Locating the strain along [110] under uniaxial stress at which NaLaTi2O6 (P4/mmm) reaches a set band gap

Question: at which strain along [110] under uniaxial stress does the band gap of NaLaTi2O6 (P4/mmm) reach 2.437 eV, within 0.004 eV? We answer it with calculations using r2SCAN in VASP 6.6.1. The available settings are -1.6, -0.8, 0, +0.8 and +1.6 %. There are no runs at any other setting.

We start at 0 %. That gives 2.413 eV. Too low, and one run alone gives no direction. At −1.6 % the result is 2.435 eV. That meets the target of 2.437 eV within the tolerance, which ends the search.